Among 16 crystals of two elements, one with a minimum direct gap of 2.15 eV, within 0.20 eV, is sought. Candidates are calculated one at a time with r2SCAN+D4 in VASP.

Each candidate's mean atomic mass, known beforehand, is given below.

\begin{tabular}{lrr}
\hline
candidate & structure & mean atomic mass (u) \\
\hline
Na2Se & antifluorite & 42 \\
BeBr2 & Ibam & 56 \\
MgS & zinc blende & 28 \\
Sb2Se3 & R-3m & 96 \\
InTe & P-6m2 & 121 \\
AlP & zinc blende & 29 \\
CdSe & zinc blende & 96 \\
SiS2 & P3\_221 & 31 \\
SiO2 & P4\_12\_12 & 20 \\
TeO3 & R-3c & 44 \\
HgBr & I4/mmm & 140 \\
MgTe & R-3m & 76 \\
LuF3 & ReO3 type & 58 \\
GaAs & zinc blende & 72 \\
BiCl & C2/m & 122 \\
AlAs & wurtzite & 51 \\
\hline
\end{tabular}

In crystals of two elements, as earlier results show, the minimum direct gap mostly falls as the mean atomic mass rises, being smaller where the mean atomic mass is higher, and the choice follows this.

The search starts with SiO2, which gives 6.43 eV. Since the result is too high, Sb2Se3 is taken next, with its higher mean atomic mass of 96 u. It gives 0.20 eV. The last two results, joined by a straight line, point to a mean atomic mass of about 72 u. Of the remaining crystals, GaAs, with 72 u, is closest and gives 1.04 eV. A straight line through the two latest results suggests a mean atomic mass near 40 u. The remaining crystal closest to it is Na2Se (42 u), with a result of 2.71 eV. A straight line through the last two results puts the target at a mean atomic mass of about 52 u. Of the crystals left, AlAs comes nearest, at 51 u, and gives 2.33 eV. The result meets the target of 2.15 eV within the tolerance, so this is the crystal sought.